## Matching a target band gap within a set of crystals of two elements

Which of 10 crystals of two elements has a band gap of 1.20 eV, within 0.20 eV? We calculate the band gap with mBJ in VASP, one candidate after another. For the structures, we rely on a prior relaxation with r2SCAN. We start from the known mean atomic mass of the candidates, listed below.

| candidate | mean atomic mass (u) |
|---|---|
| PbS (P6_3/mmc) | 119.6 |
| NbP (I4_1md) | 61.9 |
| MgSe (rock salt) | 51.6 |
| Ge3N4 (P31c) | 39.1 |
| PbO2 (Pa-3) | 79.7 |
| Si3N4 (P6_3/m) | 20.0 |
| CdS (zinc blende) | 72.2 |
| AlP (zinc blende) | 29.0 |
| FeSi (P2_13) | 42.0 |
| GeN2 (Pa-3) | 33.5 |

Earlier results for crystals of two elements show that those with a higher mean atomic mass mostly have a smaller band gap. This guides the choice of candidates.

We begin with Si3N4, which gives 5.81 eV. We continue with PbO2, whose mean atomic mass is higher at 79.7 u, because the last result is too high. This yields 0.00 eV. A straight line through the last two results crosses the target at a mean atomic mass near 67.4 u. We therefore calculate CdS, whose mean atomic mass of 72.2 u is closest, and get 2.61 eV. After three runs, the search ends without a match. The results so far and the rule that guides the search place the wanted crystal at a mean atomic mass between 72.2 u and 79.7 u, yet none of the untried candidates falls in this range. The closest result is that of PbO2, at 0.00 eV.